Finding the strain along [0001] under uniaxial stress that gives GaInN2 (R3m) a chosen elastic constant C11

The question is this. At which strain along [0001] under uniaxial stress does the elastic constant C11 of GaInN2 (R3m) reach 256.8 GPa, within 0.9 GPa? We answer it with calculations using PBEsol in Quantum ESPRESSO. The available settings are limited to -1.5, 0, +1.5 and +3 %. Other settings cannot be computed.

The first run, at +3 %, gives 254.8 GPa. The opening run, at one extreme of the settings, fell short of the target. Because of this, only settings on one side are left. We try 0 % next and obtain 263.1 GPa. The target is now enclosed by the runs at 0 % and +3 %. We pick +1.5 % in between and obtain 259.4 GPa. No available setting meets the target. Between the neighbours +1.5 % and +3 % the result crosses 256.8 GPa, but both miss it by more than the tolerance. The nearer one is +3 %, which gives 254.8 GPa. Drawing a straight line between them, we would expect the target at about +2.3 %.